# A prescribed volume per atom for InCuO (Cmme) and the pressure required to reach it

The pressure at which the volume per atom of InCuO (Cmme) attains 13.75 Å³, to within 0.20 Å³, is to be determined. For this purpose, calculations are carried out with PBEsol using VASP 6.6.1. The settings open to calculation are restricted to 0, 2.5, 5 and 10 GPa.

At 5 GPa, the first run yields 14.74 Å³. The value obtained so far is too high. Since pressure lowers the volume per atom, the next run is made at 10 GPa, which gives 13.85 Å³. This value lies within the tolerance of the target, so the search is concluded after two runs.